Which strain along [11-20] under uniaxial stress gives Zr2TiAl (R-3m) a volume per atom of 19.915 Å³, to within 0.006 Å³? Calculations with PBE in Quantum ESPRESSO 7.5 are used to find out. Consider only -1.6, -0.8, 0, +0.8 and +1.6 %, since runs at any other setting are not possible here.

We begin at -0.8 % and obtain 19.884 Å³. With the value too low, the next setting is chosen on the side indicated by the fact that stretching a crystal usually gives it more volume. This is +0.8 %, and the result is 19.950 Å³. From the last two runs, a linear estimate gives -0.05 %. The run at the nearest setting, 0 %, yields 19.913 Å³. The tolerance is satisfied, and the search is complete.